**Finding the biaxial strain in the (0001) plane that gives ScTaC2 (R-3m) a target density**

The goal is the biaxial strain in the (0001) plane that brings the density of ScTaC2 (R-3m) to 9.08 g/cm³, within 0.02 g/cm³. We calculate with PBEsol in the unnamed plane-wave code. For this question, the data set offers runs at -0.8, 0, +0.8 and +1.6 % and nowhere else.

The search begins at +0.8 %, which gives 8.97 g/cm³.

Because the value is too low and stretching a crystal usually lowers its density, the search chooses 0 % next. That run returns 9.07 g/cm³. That matches the target of 9.08 g/cm³ within the tolerance, and the search ends after two runs.